We look among 12 crystals of space group Cm for one with an effective electron mass of 0.28 mₑ, within 0.01 mₑ. The effective electron mass is calculated with GLLB-SC in GPAW, one candidate after another. Before these calculations, the structures were relaxed with a different method, PBE.

The following table gives the minimum direct gap for each candidate. All values come from earlier calculations.

| candidate | minimum direct gap (eV) |
|---|---|
| Si3Ge3SnC | 0.468 |
| Al2InN3 | 2.884 |
| Mg2Hg2TeSe3 | 1.025 |
| Ge2Sb2Te3Se2 | 0.615 |
| YAl4GaN6 | 4.821 |
| Ga2B3P2N3 | 2.472 |
| Si7GeSn2 | 0.861 |
| ZnPb2Se2S | 2.444 |
| Sb4Te5Se | 0.595 |
| ScAl2N3 | 5.856 |
| YAl2N3 | 4.301 |
| Na2Bi2TeS3 | 2.415 |

The search is guided by a trend seen in earlier results for crystals of space group Cm, namely that those with a larger minimum direct gap mostly also have a larger effective electron mass.

We begin with Si3Ge3SnC, whose effective electron mass comes out at 0.25 mₑ.

This is too low, so the next candidate should have a larger minimum direct gap. We take Si7GeSn2, with a minimum direct gap of 0.861 eV, and obtain 0.27 mₑ.

With this value inside the tolerance, the search is complete after two runs, and this crystal is the one sought.